PBEsol+D3 calculations in GPAW locate the strain along [110] under uniaxial stress that gives AlP (zinc blende) a volume per atom of 20.15 Å³, within 0.01 Å³. The setup permits calculations at -1, 0, +1 and +2 % and at no other settings.

At 0 %, the first run yields 20.24 Å³. The current result is too high, and stretching a crystal usually gives it more volume. The search therefore tries -1 % next and obtains 20.15 Å³. That result meets the tolerance, and the search ends after two runs.